## Finding a crystal with a target band gap among crystals that contain tellurium

Among 17 crystals that contain tellurium, find one with a band gap of 0.950 eV (tolerance 0.050 eV). Calculations: HSE06@PBE in GPAW, one candidate per run. The crystal structures used here were relaxed with r2SCAN first. The table gives the mean atomic mass, known beforehand for all candidates.

\begin{tabular}{lrr}
\hline
candidate & structure & mean atomic mass (u) \\
\hline
Pb6Te3Se2S & C2/m & 151.33 \\
HgTe & P3\_121 & 164.09 \\
ZnCdTe2 & Pmn2\_1 & 108.25 \\
MgCd2TeSe2 & Cmc2\_1 & 89.11 \\
Ga2PbTe4 & Cccm & 122.44 \\
MgCdHg2Te4 & Pmm2 & 131.04 \\
LiInTe2 & I-42d & 94.24 \\
Zn5CdTe6 & Cm & 100.41 \\
Cs2TeI3Cl3 & Fmm2 & 97.83 \\
Ga2HgTe4 & I-42m & 121.49 \\
ZnCd3TeSe2S & Cm & 90.03 \\
Mg2ZnCd3Te6 & C222 & 101.40 \\
Cd6TeSe2S3 & Cm & 88.02 \\
Ag4TeSe & Pc & 106.34 \\
AlInCdTe4 & I-4 & 109.23 \\
AlAgTeS & I2\_12\_12\_1 & 73.63 \\
Cd4Te3Se & P-43m & 113.93 \\
\hline
\end{tabular}

Earlier results for crystals that contain tellurium show that a higher mean atomic mass mostly goes with a smaller band gap, which guides the choice here.

First candidate Cd4Te3Se, result 1.242 eV. Since the value is too high, the next candidate is Ga2PbTe4, whose mean atomic mass is higher (122.44 u). Result: 1.239 eV. Too high. A higher mean atomic mass should help, so MgCdHg2Te4 (131.04 u) comes next and yields 0.981 eV. 0.981 eV for MgCdHg2Te4 is close enough to 0.950 eV. That took three runs.